### Finding the share of Se replaced by As that gives FeSe (NiAs type) the wanted distance to the site's neighbours

For FeSe (NiAs type) we search for the share of Se replaced by As that gives a distance to the site's neighbours of 2.5729 Å within 0.0030 Å. Each run is a PET-OMat-S calculation in UPET. Only 0, 6.25, 12.5 and 25 % are available as settings for a run.

We start at 12.5 % and get 2.5107 Å. That is too low, and a single run does not tell us which way to go, so we make a second run at 6.25 %. It gives 2.5232 Å.

The last step went the right way but not far enough, so we go further, to 0 %. It gives 2.5745 Å. That meets the target of 2.5729 Å within the tolerance, so no further runs are needed. If we interpolate between the runs, the setting for exactly 2.5729 Å comes out near 0.19 %.